We look for the biaxial strain in the (0001) plane at which the strain normal to the plane of CdSiN2 (R3m) reaches −0.3 %, within 0.1 %, and answer this with r2SCAN calculations in VASP. At present the workflow accepts just the settings -1, -0.5, +0.5 and +1 %.

The first result is 0.5 %, at −1 %. The current value is too high, and a crystal that is stretched in a plane usually gets thinner across it. The next run therefore uses −0.5 % and returns 0.2 %. The last two runs define a straight line that meets the target at roughly +0.33 %. We take +0.5 %, the nearest available setting, and obtain −0.2 %. This is within the tolerance, so the search ends.